**Determination of the uniaxial strain along z that yields a prescribed minimum direct gap in SnSe2 (CdI2 type)**

Calculations with PBE+D3(BJ) in the unnamed code are used to find the uniaxial strain along z for which SnSe2 (CdI2 type) attains a minimum direct gap of 0.70 eV, to within 0.01 eV. The settings considered here are restricted to -3, -2.5, -2, -1.5, -1, -0.5, 0, +0.5, +1, +2, +2.5 and +3 %.

A first calculation at −1.5 % gives 0.73 eV. As the value lies above the target and one run alone does not indicate the trend, 0 % is tried next, giving 0.82 eV. A straight line through the last two runs reaches the target at about −2.00 %. The nearest available setting, −2 %, gives 0.70 eV. The target is thus reached within the tolerance, and the search was completed after three runs.